### Minimum direct gap among crystals of space group Pmn2_1

Which of 12 crystals of space group Pmn2_1 has a minimum direct gap of 0.47 eV, within 0.07 eV? Candidates are calculated one after another with rev-vdW-DF2 in VASP. Each candidate's volume per atom, taken from earlier calculations, is shown in the following table.

```
candidate  volume per atom (Å³)
Ge2NF                      14.7
Tl2NCl                     24.0
Pb2TeSe                    32.2
SnO                        19.0
W2Se3S                     20.0
CdSnTeSe                   29.9
WMoO6                      12.7
MgSnF4                     12.8
SiSnTe2F2                  26.8
BiSbS2I2                   30.2
GeSnS2                     22.7
CaSe4S                     33.2
```

Earlier results for crystals of space group Pmn2_1 show that those with a larger volume per atom mostly have a smaller minimum direct gap. This guides the choice among the candidates.

The first candidate is GeSnS2, with a minimum direct gap of 1.14 eV. With the result too high, SiSnTe2F2 is chosen for its larger volume per atom of 26.8 Å³. It returns 0.63 eV. Joining the two latest results by a straight line points to a volume per atom of roughly 28.1 Å³. CdSnTeSe, with 29.9 Å³, is nearest among those left and yields 0.75 eV. Against expectation, the result for CdSnTeSe moves away from the target, so volume per atom is not the only influence. With the result too high, Pb2TeSe is chosen for its larger volume per atom of 32.2 Å³. It returns 0.47 eV. This crystal matches the target of 0.47 eV and is the one that was looked for. The search ends after four runs.